Searching among films that contain magnesium for a given ionisation energy

One at a time, candidates from 10 films that contain magnesium are calculated with HSE06 in VASP, until one shows an ionisation energy of 5.997 eV within 0.050 eV. Before these calculations, the structures were relaxed with a different method, PBE.

The table below lists the band gap of every candidate, taken from earlier calculations.

| candidate | crystal structure | film | band gap (eV) |
|---|---|---|---|
| Mg2ZnCdO4(010) | Cm | 8.4 Å | 3.1 |
| MgMnS2(010) | Cm | 5.5 Å | 2.2 |
| MgTi2O5(010) | Cmcm | 9.8 Å | 4.2 |
| MgPbO2(100) | P4/nmm | 9.6 Å | 2.3 |
| MgZn2O3(110) | Cmc2_1 | 9.7 Å | 3.5 |
| MgCd2Te3(11-20) | P3m1 | 9.3 Å | 2.5 |
| Mg4TeSe3(11-20) | R3m | 4.3 Å | 3.7 |
| MgCdTe2(11-20) | R3m | 9.3 Å | 2.6 |
| MgCdS2(11-20) | P3m1 | 8.2 Å | 3.5 |
| MgTe(110) | zinc blende | 20.7 Å | 3.2 |

For films that contain magnesium, earlier results suggest that the ionisation energy is mostly higher where the band gap is larger. The choice of candidates follows this trend.

The first candidate is MgTi2O5(010), with an ionisation energy of 8.741 eV. Since the value is too high, the search turns to a smaller band gap, choosing MgMnS2(010) (2.2 eV). It gives 5.450 eV. A linear estimate places the target at a band gap of about 2.5 eV. The nearest candidate still available is MgCd2Te3(11-20), with 2.5 eV, and its result is 6.005 eV. This is the crystal the search was looking for, found after three runs.